We want to find the strain along [11-20] under uniaxial stress at which La (hcp) attains a transverse strain of 0.7 %, to within 0.1 %. This is done with a series of calculations using r2SCAN+D3(BJ) in VASP. Runs can be made at -2.4, -1.2, +1.2 and +2.4 %, but not at values in between or beyond these.

Starting at +1.2 %, we obtain −0.3 %. The result up to this point is too low. It is known that a crystal that is stretched in one direction usually shrinks across it, so the setting has to be shifted accordingly, and with −2.4 % the calculation gives 0.6 %. This meets the target of 0.7 % within the tolerance, and so the search is finished.